Among 10 crystals with the zinc-blende structure, which one has a band gap of 1.22 eV to within 0.07 eV? I find out by calculating candidates one by one with revPBE, in Elk 10.4.9. The structures used here had been relaxed beforehand with PBEsol, not with the method of the calculations themselves. The mean atomic mass of each candidate is already known and is listed below.

| candidate | mean atomic mass (u) |
|---|---|
| HfC | 95 |
| CoSi | 44 |
| GaAs | 72 |
| BP | 21 |
| InP | 73 |
| ZrC | 52 |
| NbN | 53 |
| AlP | 29 |
| BN | 12 |
| GaP | 50 |

Among crystals with the zinc-blende structure, a higher mean atomic mass has mostly gone with a smaller band gap in earlier results. I let this guide which candidate to try.

1. I start with ZrC and obtain 0.49 eV.
2. To bring the value up I take CoSi, whose mean atomic mass of 44 u is lower. It yields 0.00 eV.
3. The result for CoSi moved away from the target, against the rule of thumb, so mean atomic mass is not all that counts. I continue the search. Since the result lies below the target, I choose a candidate with a lower mean atomic mass. It is BP (21 u), and the result is 1.24 eV.

With this result the crystal matches the target, and I stop.